To find a crystal among 11 crystals that contain tin with a volume per atom of 25.37 Å³ (within 0.70 Å³), I calculated candidates one at a time using PBE in the unnamed code.

The table lists the known mean atomic mass for each candidate.

```
candidate     structure  mean atomic mass (u)
Si5Sn              P3m1                    43
PdSn4              Ccce                   116
Ni3Sn2             Pnma                    83
LuAuSn     half-Heusler                   164
K2SnPbBr6        P4/mmm                    88
SnC7                 R3                    25
Si5SnC6            P3m1                    28
SnPbSe2            R-3m                   121
V3Fe3Sn2          P-6m2                    70
Sr2TiSnO6        P4/mmm                    44
ZrSiSnC            P3m1                    63
```

For crystals that contain tin, earlier results suggest that a higher mean atomic mass usually comes with a larger volume per atom, so the choice follows that trend. Starting with Ni3Sn2, the result is 15.37 Å³. To bring the value up, SnPbSe2 is next, as its mean atomic mass is higher (121 u). The result is 28.93 Å³. Based on a straight line through the previous two results, a mean atomic mass of about 111 u should do it. That makes PdSn4 (116 u) the best choice left, and it gives 24.91 Å³. This crystal matches 25.37 Å³ within tolerance, which ends the search.